Goal: a Young's modulus of 126.7 GPa, within 4.0 GPa, among 11 crystals that contain strontium. The Young's modulus comes from r2SCAN calculations in the unnamed code, one candidate at a time. The mean nearest-neighbour distance of each candidate is known from earlier calculations and is listed below.

```
candidate                  mean nearest-neighbour distance (Å)
SrMnSO6 (P312)                                           1.786
Sr3TaGa3Si2O14 (P321)                                    1.835
SrCdSnH2 (P3m1)                                          2.039
SrO (NiAs type)                                          2.570
BaSrO2 (P-3m1)                                           2.646
Sr3SnO (Pm-3m)                                           2.786
Sr6AlGaN6 (P-6)                                          2.161
BaNa4SrCd2Sb4 (Pm)                                       3.119
SrGeO3 (cubic perovskite)                                2.059
SrCdSi (P-6m2)                                           2.886
Ba2SrCaLi4Bi4 (C2/m)                                     3.061
```

The choice is guided by earlier results for crystals that contain strontium. In these, crystals with a larger mean nearest-neighbour distance mostly have a lower Young's modulus.

The calculation for Ba2SrCaLi4Bi4, the first candidate, gives 56.7 GPa. That is too low, so the next candidate should have a smaller mean nearest-neighbour distance: BaSrO2, with 2.646 Å. It gives 98.1 GPa. Since the value is too low, a smaller mean nearest-neighbour distance is needed. SrO has 2.570 Å and gives 124.0 GPa. This is the crystal that was looked for, so the search ends here.